Target for Ba2HfTiO6 (Fm-3m): a density of 7.583 g/cm³, within 0.020 g/cm³. I vary the biaxial strain in the (111) plane and calculate each setting with PBEsol in VASP. I can only run the calculations at -3, -2, -1 and 0 %.

At 0 % the first run gives 7.372 g/cm³. Stretching a crystal usually lowers its density. With the current value too low, that points me to -2 %, and the run there gives 7.574 g/cm³. That is within the tolerance, so I stop here after two runs.